The aim was to find the biaxial strain in the (11-20) plane at which Mn3Ir (P6_3/mmc) attained a density of 13.084 g/cm³ within 0.030 g/cm³. Calculations were performed with PBEsol in VASP 6.6.1. Only the settings -0.8, 0, +0.8 and +1.6 % were available for the calculations.

We started at 0 % and obtained 13.139 g/cm³.
The result was too high, so the next setting was taken on the side indicated by the relation that stretching a crystal usually lowers its density. +1.6 % was then calculated, giving 12.875 g/cm³.
Because the target lay between the results at 0 % and +1.6 %, the search continued at +0.8 %, which gave 13.007 g/cm³.
Between 0 % and +0.8 %, two adjacent settings, the result crossed the target of 13.084 g/cm³ without either value falling within the tolerance. The nearest result, 13.139 g/cm³, was obtained with 0 %. By linear interpolation, the target corresponded to about +0.33 %.